We look for the share of Ge replaced by C at which SiGe (zinc blende) has a mean nearest-neighbour distance of 2.1069 Å (to within 0.0300 Å), using LDA in CP2K. Runs can be performed at 0, 25, 50, 75 and 100 %, but not at any intermediate setting.

Our first run is at 50 % and gives 2.0441 Å. The value is below the target. A second run at 25 % is needed to find the direction, and gives 2.1251 Å. This is within the tolerance, so the search ends here after two runs. Interpolated between the runs, 2.1069 Å is reached at roughly 30.6 %.